## Finding the share of In replaced by Al at which In4SbAsP2 (Pmm2) reaches a target bulk modulus

At what share of In replaced by Al is the bulk modulus of In4SbAsP2 (Pmm2) 63 GPa, to within 1 GPa? We find out with PBE calculations in VASP. Runs are possible only at 0, 25, 50, 75 and 100 %.

The first run, at 0 %, gives 49 GPa. The opening run takes an extreme setting. Its value comes out too low, so only the settings on one side stay in play. Next is 25 %, which gives 53 GPa. The last step helped but did not go far enough. We push on to 50 %, which gives 59 GPa. The last two runs, joined by a straight line, point to about 67 %. The next run, at 75 %, the nearest available setting, gives 63 GPa. The value falls within the tolerance. No further run is needed.